Using VASP and PBE, we sought the pressure at which the mean nearest-neighbour distance of Fe2SiGe (P2_1) comes to 2.317 Å, with a tolerance of 0.001 Å. We can run at 0, 1.5, 3 and 4.5 GPa and at no other setting.

The run at 0 GPa comes first and gives 2.325 Å. The value so far is too high. Since pressure usually brings the atoms closer together, the next setting is 3 GPa, which gives 2.318 Å. This lies close enough to the target of 2.317 Å, and the search is complete after two runs.